For 12 crystals that contain niobium, PBEsol calculations in VASP determine the formation energy one crystal at a time until one matches -3.303 eV/atom within 0.100 eV/atom.

The following table gives the known mean atomic mass for all candidates.

| candidate | mean atomic mass (u) |
|---|---|
| NbCr2Ga (Ama2) | 66.7 |
| Nb2VCN2 (Amm2) | 46.1 |
| Ti2NbMoSi4 (Pmm2) | 49.6 |
| Nb2W2C3 (I4/mmm) | 84.2 |
| TiTaNbVO8 (Pmm2) | 41.7 |
| Hf2NbMo3N6 (P-62m) | 68.5 |
| Sr2ScNbO6 (I4/m) | 40.9 |
| Hf2TiNb2N5 (R3m) | 66.1 |
| HfNbN2 (P-3m1) | 74.9 |
| Ba3Zr2NbO9 (P4/mmm) | 55.4 |
| KScNb2O6 (Amm2) | 36.6 |
| TaNb2N3 (Cmmm) | 68.1 |

Earlier results for crystals that contain niobium show that those with a higher mean atomic mass mostly have a higher formation energy. This guides the choice among the candidates.

First, we calculate TaNb2N3 and obtain -1.167 eV/atom. Too high, so we choose Sr2ScNbO6, whose mean atomic mass is lower at 40.9 u. Its result is -3.256 eV/atom. The result falls within the tolerance of the target, so this crystal is the one sought, found after two runs.